# Screening crystals of two elements by transverse speed of sound

Among 8 crystals of two elements, the aim was to find one whose transverse speed of sound is 3.3 km/s, give or take 0.1 km/s. Each candidate was calculated in turn with PBEsol, using the unnamed plane-wave code.

The mean atomic mass of each candidate, which was already available, is shown in the table that follows.

```
candidate,structure,mean atomic mass (u)
Ti3Cu,Pm-3n,51.8
PdSe2,Pa-3,88.1
RuW,Pmma,142.5
Si7Pb,Pm,50.5
Ta2Ni,I4/mcm,140.2
ReGe2,C2/m,110.5
NbAu3,P4/mmm,171.0
V7Ir,I4/mmm,68.6
```

Within crystals of two elements, earlier results point to a lower transverse speed of sound for those with a higher mean atomic mass in most cases, so I used that as a guide.

RuW was calculated first and gave a transverse speed of sound of 2.5 km/s.

That is too low, so the next candidate had a lower mean atomic mass: PdSe2, at 88.1 u. It gave 1.8 km/s.

So PdSe2 broke the rule of thumb by moving away from the target, and the mean atomic mass isn't all that matters. The search carries on from here. Being below the target, this pointed towards a lower mean atomic mass, so I took Si7Pb next, with a mean atomic mass of 50.5 u, and got 3.3 km/s.

With 3.3 km/s, Si7Pb is within range of 3.3 km/s, which ended the search after three runs.